### Choice of pressure for a target minimum direct gap of ScInO3 (R3c)

The minimum direct gap of ScInO3 (R3c) should reach 3.116 eV, within 0.020 eV. The pressure needed for this is found by AM05 calculations in Quantum ESPRESSO 7.5. Before the calculations, each structure was relaxed with PBEsol. The available settings are limited to 0, 3, 6, 9 and 12 GPa.

The first run, at 0 GPa, gives 2.847 eV.

With the value of the first run too low at the extreme setting, the search can proceed in one direction only. It continues with 6 GPa, giving 3.026 eV.

Fitting a straight line to the last two runs puts the target near 9.0 GPa. At 9 GPa, the nearest available setting, the result is 3.103 eV.

The run at 9 GPa gives 3.103 eV and meets the target of 3.116 eV, after three runs.